We search for the biaxial strain in the (0001) plane that brings the maximum zone-centre phonon frequency without LO shift of ZrSe2 (CdI2 type) to 242 cm⁻¹, allowing 1 cm⁻¹, using LDA in CP2K. We can run the calculation at 0, +1, +2 and +3 %, but not at any other setting.

A first run at 0 % yields 254 cm⁻¹. Run one was made at the edge of the available settings. Its value was too high, which leaves settings on one side only. Setting +2 % comes next and gives 241 cm⁻¹. That meets the target of 242 cm⁻¹ within the tolerance. The search ends after two runs.